The task is to find the biaxial strain in the (0001) plane at which ZnSiN2 (P3m1) has a mean nearest-neighbour distance of 1.8068 Å. A result within 0.0009 Å counts. We use MACE-MPA-0 in MACE 0.3.16. The answer must come from the settings we can actually run. Those are 0, +0.75, +1.5 and +2.25 %, and only those.

The first run is at 0 %. It gives 1.7951 Å. We are too low at the moment. Recall that stretching a crystal usually moves its atoms apart. This points us to +0.75 %, which gives 1.8008 Å.

From a straight line through the last two results, we expect the target near +1.54 %. The nearest setting on offer is +1.5 %. There we get 1.8067 Å. This is close enough to the target of 1.8068 Å. We stop here.